Among 13 point defects in crystals that contain nitrogen, we want the one whose substitution energy lies within 0.200 eV of -1.876 eV. We calculate the substitution energy for one candidate at a time with PBEsol, using the unnamed plane-wave code. Earlier calculations give the following values of change in volume per atom for the candidates:

| candidate | crystal structure | defect | change in volume (%) |
|---|---|---|---|
| MnCN2 | R-3m | O-doped, cell of 32 atoms | -0.24 |
| ZrMoN2 | P-6m2 | C-doped, cell of 36 atoms | 0.20 |
| AcN | wurtzite | Hf-doped, cell of 36 atoms | -2.79 |
| MoN | WC type | V-doped, cell of 36 atoms | -0.82 |
| MgGa2GeN4 | I-4 | Zn-doped, cell of 40 atoms | 0.26 |
| YSc3AlN5 | Cm | Mg-doped, cell of 30 atoms | -0.31 |
| ZrTi4N5 | R-3m | O-doped, cell of 40 atoms | 0.21 |
| Li3N | P6/mmm | C-doped, cell of 32 atoms | 2.59 |
| Sc3Ga2InN6 | Cm | Hg-doped, cell of 48 atoms | 0.52 |
| Li4HN | I4_1/a | C-doped, cell of 24 atoms | 2.84 |
| Ag3SeNO3 | R3c | Bi-doped, cell of 32 atoms | 1.10 |
| Ta2W2CN3 | P3m1 | O-doped, cell of 32 atoms | 0.67 |
| Sc4InN3 | P6_3/mmc | Zr-doped, cell of 48 atoms | 0.11 |

For point defects in crystals that contain nitrogen, previous results indicate that the substitution energy mostly rises with the change in volume per atom: a larger change in volume per atom tends to mean a higher substitution energy. The choice of candidate follows this trend.

Starting with C-doped ZrMoN2, we obtain 0.913 eV.

To bring the value down toward the target, we try a smaller change in volume per atom. V-doped MoN, at -0.82 %, gives -1.889 eV.

This is close enough to the target, and the search among the candidates ends here after two runs.